## Matching a required band gap within a set of crystals that contain sulfur

Among 10 crystals that contain sulfur, I look for a band gap of 0.927 eV within 0.070 eV. Each candidate is calculated in turn with revPBE in GPAW 26.7.0. The structures used here had been relaxed beforehand with PBE, a different method. For guidance, the table below gives the known mean atomic mass of each candidate.

```
candidate          mean atomic mass (u)
SiGeS4 (P2_1)                     38.16
Zr3HfS8 (I-42m)                   59.05
MnS (Cmc2_1)                      43.50
Y2Se2S (P-6m2)                    73.56
Cu2MoSnS6 (R3)                    53.41
Mg2SO4 (P2/c)                     20.67
ZnCd2TeSeS (Pmm2)                 88.14
Sn6Se5S (C2/m)                    94.93
ZnS (zinc blende)                 48.72
Cd2SO4 (P2/c)                     45.84
```

Among crystals that contain sulfur, a higher mean atomic mass has mostly gone with a smaller band gap in earlier results, and I rely on this to choose among the candidates.

The first candidate is Cd2SO4, for which I obtain 1.804 eV.

With the result above the target, I move to Y2Se2S, whose mean atomic mass of 73.56 u is higher. The calculation gives 0.993 eV.

This crystal is the one sought, as its value is close enough to 0.927 eV to meet the tolerance.